Worked exercise: finding the pressure that gives Zr2Ti3N5 (C2/m) a chosen lattice parameter c

Our target is a lattice parameter c of 7.526 Å for Zr2Ti3N5 (C2/m), with a tolerance of 0.002 Å. The quantity to vary is the pressure. Calculations are done with PBEsol in Quantum ESPRESSO 7.5. The calculations are limited to the settings 0, 1.5, 3 and 4.5 GPa.

At 0 GPa, the calculation gives 7.552 Å. Physics helps here: pressure usually shortens the lattice parameters. The current value is too high. So we move to 1.5 GPa. Its result is 7.538 Å. From the last two points, a straight line predicts the target at roughly 2.8 GPa. We choose 3 GPa, which is closest. The result is 7.525 Å. The value matches the target within the tolerance. The search is complete after three runs.

The table below lists all runs described above. They appear in the order in which they were made.

| pressure (GPa) | c (Å) |
|---|---|
| 0 | 7.552 |
| 1.5 | 7.538 |
| 3 | 7.525 |